**Thickness of a hydrogen-capped film with (001) faces as a control on the band gap of Si (diamond)**

This section traces a search for the thickness of a hydrogen-capped film with (001) faces at which the band gap of Si (diamond) equals 0.947 eV, within 0.050 eV, based on WC calculations performed in GPAW. Structural relaxation had been carried out beforehand with PBE, and these structures were used without change. No settings other than 5.5, 8.2, 10.9 and 13.7 Å were considered in the runs.

Starting at 5.5 Å, the result is 1.937 eV. Starting from an end setting, the search obtained a value above the target, so only settings on the opposite side remain under consideration. Of these, 8.2 Å is taken next and gives 1.413 eV.

The change was in the right direction but too small, so we go on to 13.7 Å and obtain 0.944 eV. The value falls within the tolerance, and the search stops here, having used three runs.